Searching among crystals that contain indium for a chosen volume per atom

Which of 11 crystals that contain indium has a volume per atom of 12.4 Å³, within 0.7 Å³? Calculations with PBE in GPAW 26.7.0 are run for one candidate at a time. The table below lists the candidates together with their mean atomic mass, which is already known.

```
candidate    structure  mean atomic mass (u)
Zr2InC        P6_3/mmc                 77.32
GaInSbAs            Pm                 95.31
La2In3Sn2Pb       Pmmm                133.36
Al5GaIn2          Fmmm                 54.28
Nb2InCoS2           Pm                 70.61
InAg6Sn         P4/mmm                110.09
GaInN2            P3m1                 53.14
GaInTe2           I222                109.94
AlIn2BiP2         P3m1                 87.92
RbInTe2         I4/mcm                113.87
Sc2InN3          P-3m1                 41.13
```

Among crystals that contain indium, the mean atomic mass and the volume per atom mostly rise together, according to earlier results. The search uses this relation.

The search starts with RbInTe2, which gives 38.4 Å³.

This result is too high. A crystal with a lower mean atomic mass is taken next. This is Sc2InN3, with a mean atomic mass of 41.13 u, and it gives 11.9 Å³.

It meets the target of 12.4 Å³ within the tolerance. The search ends after two runs.